The share of Al replaced by Ga at which Al2O3 (R-3c) attains a given band gap

The share of Al replaced by Ga is sought at which Al2O3 (R-3c) has a band gap of 3.4 eV, within 0.2 eV, using calculations with r2SCAN in VASP 6.6.1. No settings other than 0, 25, 50, 75 and 100 % were accessible to the calculations.

The first run, at 25 %, gives 5.7 eV. With the value too high and only one run so far, a second run at 50 % is needed. It yields 4.7 eV. A linear estimate from the last two runs puts the target near 82 %. The closest setting available is 75 %, which gives 4.1 eV. The step moved toward the target without reaching it. Going further, to 100 %, gives 3.5 eV. The result meets the target of 3.4 eV within the tolerance, so the search stops here.